**Tuning the density of LiF (rock salt) through the share of F replaced by Cl**

At which share of F replaced by Cl does LiF (rock salt) reach a density of 2.265 g/cm³, within 0.030 g/cm³? This is answered with PBEsol calculations in SIESTA 5.4.2. Only the settings 0, 25, 50, 75 and 100 % are available for calculation.

At 25 %, the first run yields 2.344 g/cm³. Too high a value results. A second run at 0 % is made to find the direction and gives 2.638 g/cm³. The result moved away from the target. A run on the other side, at 75 %, gives 2.154 g/cm³. A linear estimate gives about 58 %. The nearest setting that can be used is 50 %. It gives 2.215 g/cm³. The settings 25 % and 50 % are neighbours among those available. The target of 2.265 g/cm³ lies between their results. Neither result is within the tolerance. The closer one comes from 50 %, with 2.215 g/cm³. A straight line between the two results reaches the target at about 40 %.